# Search among crystals that contain zirconium by effective electron mass

Calculations with PBE in SIESTA 5.4.2 are made, candidate by candidate, to find which of 11 crystals that contain zirconium reaches an effective electron mass of 0.456 mₑ within 0.020 mₑ. Values of band gap from earlier calculations are available for all candidates. They are given below.

| candidate | band gap (eV) |
|---|---|
| ZrHf2O6 (C222) | 4.5 |
| ZrTiO4 (P2_1) | 2.6 |
| Zr3Hf2O10 (I4/mmm) | 3.3 |
| BaZrO3 (cubic perovskite) | 3.0 |
| Ba3Zr2HfO9 (P4/mmm) | 3.1 |
| K2ZrAl2O6 (R-3m) | 2.7 |
| ZrSiC2 (R3m) | 1.0 |
| Zr2Pb3O7 (I4/mmm) | 2.1 |
| Li4ZrHfO6 (C2) | 4.0 |
| ZrGe2O6 (C222) | 3.7 |
| Mg4Zr2SiSnN8 (P1) | 2.3 |

A trend is known from earlier results for crystals that contain zirconium: a larger band gap mostly goes with a larger effective electron mass. It is applied here to guide the choice.

The first candidate is Ba3Zr2HfO9, with a calculated effective electron mass of 0.500 mₑ. A smaller band gap is sought because the last value is too high. The candidate BaZrO3 (3.0 eV) is taken and gives 0.494 mₑ. With the result too high, K2ZrAl2O6 is calculated next, as its band gap of 2.7 eV is smaller. The value obtained is 0.468 mₑ. The target of 0.456 mₑ is met, so this is the crystal that was looked for.